The volume per atom of Si5Sn (P3m1) was calculated with GPAW at the PBEsol level for several values of the biaxial strain in the (0001) plane, until a value of 22.839 Å³ was reached within 0.080 Å³. The search is limited to the values -2.4, -1.2, 0, +1.2 and +2.4 %, at which calculations can be performed.

A value of 22.220 Å³ resulted from the initial run at 0 %. The value obtained so far was too low. Since stretching a crystal usually gives it more volume, the search moved to +1.2 %, which gave 22.637 Å³. The last step went in the right direction but not far enough, so +2.4 % was tried next. It gave 23.058 Å³. The target of 22.839 Å³ falls between the results obtained with +1.2 % and +2.4 %, which are neighbouring settings, yet neither result lies within the tolerance. The nearer value, 22.637 Å³, corresponds to +1.2 %. An estimate of approximately +1.8 % is obtained by linear interpolation.